### Search over shear strain between [001] and [110] for the target mean nearest-neighbour distance of LiAu (CsCl type)

The aim here is to find the shear strain between [001] and [110] at which LiAu (CsCl type) has a mean nearest-neighbour distance of 2.6695 Å, to within 0.0040 Å. The runs were done with CHGNet 0.3.0 in the chgnet package. Calculations are available only at the following settings: 0, +1.5, +3 and +4.5 %.

The search begins at 0 %, which gives 2.7146 Å. The first run sat at one end of the available settings and its value came out too high. That leaves only the settings on one side, so the next run uses +3 %, which gives 2.6763 Å. Still short of the target, though in the right direction. A run further along, at +4.5 %, yields 2.6572 Å. Neither +3 % nor +4.5 % gives a result within the tolerance, although these two neighbours enclose the target of 2.6695 Å. A straight line between their results reaches the target near +3.5 %. The best available setting is +3 %, which gives 2.6763 Å.